The question addressed here is which share of S replaced by Se gives TaCu3S4 (P-43m) a mean nearest-neighbour distance of 2.363 Å, with a tolerance of 0.005 Å. The answer is obtained from r2SCAN calculations in VASP. The set of admissible settings is restricted to 0, 25, 50, 75 and 100 %.

An initial calculation at 50 % yields 2.351 Å. As the value is too low and its dependence on the setting is not yet known, the next run is made at 75 %, with the result 2.364 Å. This value agrees with the target of 2.363 Å within the tolerance, so no further run is required.